### Searching among crystals that contain sodium for a crystal with a chosen density of states near the Fermi level

Target for this search: a density of states near the Fermi level of 0.61 states/eV per atom, within 0.02 states/eV per atom, among 8 crystals that contain sodium. Candidates are calculated in turn with AM05 in VASP. Relaxation of the structures had been done with PBEsol before this step. Below, each candidate is listed with its known mean atomic mass.

\begin{tabular}{lrr}
\hline
candidate & structure & mean atomic mass (u) \\
\hline
NaTiO2 & R-3m & 25.7 \\
Na2NbCuO4 & P-6m2 & 33.3 \\
Na6CS & P-6m2 & 22.8 \\
NaTiS2 & R-3m & 33.7 \\
NaMgGa2Ge2 & P3m1 & 55.3 \\
Na2HgCl3 & P-3m1 & 58.8 \\
NaTiSe2 & R-3m & 57.2 \\
Na6SeC & P-6m2 & 28.6 \\
\hline
\end{tabular}

Earlier results for crystals that contain sodium show that those with a higher mean atomic mass mostly have a higher density of states near the Fermi level. This guides the choice among the candidates.

1. The search begins with Na6CS, which gives 0.22 states/eV per atom.
2. Too low. Next is NaTiSe2, whose mean atomic mass of 57.2 u is higher, with a result of 0.61 states/eV per atom.

Being within the tolerance, this crystal concludes the search.